Picking one of the crystals that contain magnesium by its maximum zone-centre phonon frequency without LO shift

Among 9 crystals that contain magnesium, we want one whose maximum zone-centre phonon frequency without LO shift is 325.79 cm⁻¹, within 4.00 cm⁻¹. The maximum zone-centre phonon frequency without LO shift comes from PBEsol calculations in GPAW 26.7.0, one crystal at a time.

The table below shows the bulk modulus for each candidate. These values come from earlier calculations.

| candidate | structure | bulk modulus (GPa) |
|---|---|---|
| Ca2MgS3 | P-3m1 | 67 |
| MgCuSe2 | P-6m2 | 63 |
| MgZnCdSe3 | P3m1 | 54 |
| Mg2ZnCdO4 | P4/mmm | 161 |
| MgZn2Se3 | Imm2 | 59 |
| LiMgSb | P6_3mc | 33 |
| MgSe | rock salt | 65 |
| MgTiS3 | R-3 | 79 |
| MgZnCd2S4 | P3m1 | 62 |

Which candidate comes next? For crystals that contain magnesium, earlier results help. A higher bulk modulus there mostly means a higher maximum zone-centre phonon frequency without LO shift.

The first candidate is MgSe. The calculation gives 191.40 cm⁻¹.

The result is too low, so we go to a higher bulk modulus. The next candidate is MgTiS3 (bulk modulus 79 GPa). We get 355.42 cm⁻¹.

A linear estimate from the last two results gives a bulk modulus of about 76 GPa. Among the crystals left, Ca2MgS3 is nearest, at 67 GPa. It gives 342.35 cm⁻¹.

The target was 325.79 cm⁻¹. Based on the results and the rule behind the search, the bulk modulus of the wanted crystal should lie between 65 GPa and 67 GPa. No candidate left to try has a bulk modulus there. The nearest value came from Ca2MgS3: 342.35 cm⁻¹.